At what biaxial strain in the (100) plane does the product of resistivity and mean free path of IrO2 (rutile) come to 11.798 ×10⁻¹⁶ Ω m² within 0.006 ×10⁻¹⁶ Ω m²? I determined this with PBEsol calculations in VASP. The available runs cover -2.25, -1.5, -0.75 and 0 % and nothing in between.

At 0 % the result is 12.067 ×10⁻¹⁶ Ω m². My first run used a setting at one end of the available range, and the value came out too high. That left only the settings on one side. I ran -0.75 % next, and it gave 11.815 ×10⁻¹⁶ Ω m². I go further in the same direction, to -2.25 %, and obtain 11.777 ×10⁻¹⁶ Ω m². A straight line through the last two runs reaches the target at about -1.42 %. The nearest setting available is -1.5 %, which gives 11.801 ×10⁻¹⁶ Ω m². This result meets the target within the tolerance, and four runs were enough.